Search for a wanted substitution energy among lead-doped crystals that contain boron

We look for a crystal with a substitution energy of 3.1 eV, within 0.2 eV, among 11 lead-doped crystals that contain boron. Candidates are calculated one at a time with MACE-MPA-0, using MACE.

The table below lists the distance to the site's neighbours of every candidate, taken from earlier calculations.

```
candidate  crystal structure                      defect  mean distance to neighbours (Å)
KNa2BN2               I4/mmm  Pb-doped, cell of 30 atoms                             2.77
AlBN2                   P3m1  Pb-doped, cell of 36 atoms                             2.09
Fe6Ge2B                P-62m  Pb-doped, cell of 27 atoms                             2.64
AlGaW2B2                Amm2  Pb-doped, cell of 30 atoms                             2.60
BN               zinc blende  Pb-doped, cell of 54 atoms                             1.94
AlMoB                   Cmcm  Pb-doped, cell of 30 atoms                             2.63
Ti2ReB2               P4/mbm  Pb-doped, cell of 30 atoms                             2.72
HfTiBN                   R3m  Pb-doped, cell of 28 atoms                             2.46
GaB5As3P3               P3m1  Pb-doped, cell of 36 atoms                             2.52
TaAlB4                  Pmmm  Pb-doped, cell of 24 atoms                             2.62
GaBN2                   P3m1  Pb-doped, cell of 48 atoms                             2.13
```

Among lead-doped crystals that contain boron, a larger distance to the site's neighbours has mostly gone together with a lower substitution energy in earlier results, and the search uses this to choose the next candidate. The search begins with Pb-doped BN. Its substitution energy is 13.2 eV. This is too high, so the next candidate has a larger distance to the site's neighbours: Pb-doped KNa2BN2, whose distance to the site's neighbours is 2.77 Å. It gives 2.3 eV. A linear estimate puts the target at a distance to the site's neighbours of about 2.71 Å. Of the remaining crystals, Pb-doped Ti2ReB2 comes closest with 2.72 Å, and its calculation gives 3.1 eV. This is the crystal the search was looking for.